Calculations with LDA in GPAW are used to search 9 crystals of the Cu3Au type for one with a net spin moment per atom of 0.6 μB, within 0.1 μB. Only one candidate is calculated at a time. All structures used here had been relaxed beforehand, with PBE.

The table below lists the density of states near the Fermi level of the candidates, taken from earlier calculations.

```
candidate  DOS within 0.2 eV of the Fermi level (states/eV per atom)
FeNi3                                                          0.803
Fe3Ge                                                          0.866
FePt3                                                          1.254
Ni3Pt                                                          1.746
FeCo3                                                          1.228
NbNi3                                                          1.781
MnPd3                                                          1.067
MnNi3                                                          1.274
MnPt3                                                          0.893
```

Earlier results for crystals of the Cu3Au type show that those with a higher density of states near the Fermi level mostly have a smaller net spin moment per atom. This is used to guide the choice of the next candidate.

The first candidate chosen is FeCo3. Its net spin moment per atom is calculated as 1.8 μB.

Since the result exceeds the target, the next candidate should have a higher density of states near the Fermi level. NbNi3 is chosen (1.781 states/eV per atom), and 0.0 μB is obtained.

The value lies below the target. A candidate with a lower density of states near the Fermi level is therefore needed, and MnNi3, with 1.274 states/eV per atom, is calculated, giving 1.1 μB.

As the result is too high, Ni3Pt is taken next, its density of states near the Fermi level of 1.746 states/eV per atom being higher. The calculation gives 0.6 μB.

This crystal is therefore the one sought, and the search is ended.